A volume per atom of 20.9 Å³, within 0.7 Å³, is to be found among 13 crystals of three elements. Calculations with r2SCAN+D3(BJ) in GPAW are carried out for one candidate at a time.

The following table gives the mean atomic mass of the candidates, which is available before any calculation is made.

\begin{tabular}{lrr}
\hline
candidate & structure & mean atomic mass (u) \\
\hline
WMoSe4 & Cm & 99.3 \\
NaLi2Sb & Heusler & 39.7 \\
GaInTe2 & P3m1 & 109.9 \\
LiMgN & half-Heusler & 15.1 \\
Zn4TeS3 & P3m1 & 60.7 \\
Cd2AgAu & Heusler & 132.4 \\
Cd2BiCl & R3m & 117.3 \\
SnSeS & P2\_1/m & 76.6 \\
Hg2TeSe & P3m1 & 151.9 \\
Ga2CS & R3m & 45.9 \\
ZrMoS4 & Cm & 52.6 \\
GeSn2Se6 & C2/m & 87.1 \\
Ga2TeSe & P6\_3mc & 86.5 \\
\hline
\end{tabular}

For crystals of three elements, a higher mean atomic mass has mostly been found to go with a larger volume per atom in earlier results, and the choice of the next candidate is guided accordingly.

The search begins with Hg2TeSe, and its volume per atom is found to be 32.1 Å³. To lower the result, a crystal with a lower mean atomic mass is required, and GeSn2Se6, with 87.1 u, is selected. It gives 25.2 Å³. A straight line through the last two points meets the target at a mean atomic mass of about 46.7 u. The candidate nearest to this among those left is Ga2CS (45.9 u), which gives 16.1 Å³. A straight line through the last two results places the target at a mean atomic mass of about 67.6 u. Of the candidates left, Zn4TeS3 comes nearest, with 60.7 u, and it gives 21.2 Å³. This crystal meets the target of 20.9 Å³ within the tolerance and is thus the one that was sought. The search required four runs.